## Which of the crystals of space group P4/mmm comes closest to the wanted maximum zone-centre phonon frequency without LO shift

The question here is which of 9 crystals of space group P4/mmm has a maximum zone-centre phonon frequency without LO shift of 1713.2 cm⁻¹, within 30.0 cm⁻¹, where the maximum zone-centre phonon frequency without LO shift is calculated with AM05 in VASP one candidate at a time.

For each candidate, the mean nearest-neighbour distance is known from earlier work, and the table below summarises it.

| candidate | mean nearest-neighbour distance (Å) |
|---|---|
| Ca2TiSnO6 | 2.0976 |
| Ga2PdPt | 2.6591 |
| TaNbRu2 | 2.6924 |
| GaH2F | 1.7760 |
| In2Ir | 2.7818 |
| MgIn | 3.1446 |
| TiGe2SnO6 | 2.0879 |
| SrMgTe2 | 3.1729 |
| Ge2TeSe | 2.8761 |

The choice is guided by a pattern seen in earlier results for crystals of space group P4/mmm: a larger mean nearest-neighbour distance mostly comes with a lower maximum zone-centre phonon frequency without LO shift.

For MgIn, the first candidate, the calculation yields 201.6 cm⁻¹. Below target. A candidate with a smaller mean nearest-neighbour distance is taken: TiGe2SnO6, mean nearest-neighbour distance = 2.0879 Å, giving 807.5 cm⁻¹. Below target. The next choice is GaH2F, with a smaller mean nearest-neighbour distance of 1.7760 Å. Its result is 1714.0 cm⁻¹. Since the result agrees with the target value, 1713.2 cm⁻¹, within the tolerance, this is the crystal we wanted.